Target: a Fermi velocity of 5.98 ×10⁵ m/s, within 0.20 ×10⁵ m/s, from a pool of 11 crystals that contain tungsten. Each run covers one candidate, using r2SCAN in GPAW. All crystal structures used here come from an earlier relaxation with PBE.

Known values of mean atomic mass for all candidates:

\begin{tabular}{lrr}
\hline
candidate & structure & mean atomic mass (u) \\
\hline
NbW & Cmme & 138.4 \\
WN & WC type & 98.9 \\
TiCoRuW & P4mm & 97.9 \\
VW & Cmmm & 117.4 \\
NbW & Cmmm & 138.4 \\
ZrWS2 & Pmm2 & 84.8 \\
TiAlWMo & F-43m & 88.7 \\
TiW & P4/mmm & 115.9 \\
Mn2WSn & Heusler & 103.1 \\
Mn2AlW & Heusler & 80.2 \\
TiW & R-3m & 115.9 \\
\hline
\end{tabular}

Guiding the search is a trend seen earlier in crystals that contain tungsten, whose members with a higher mean atomic mass mostly show a higher Fermi velocity. We start with Mn2WSn, which gives 3.01 ×10⁵ m/s. The value lies below the target. Next is NbW (Cmme), whose mean atomic mass of 138.4 u is higher, and it gives 5.94 ×10⁵ m/s. Here the search ends, since this is the crystal that was looked for.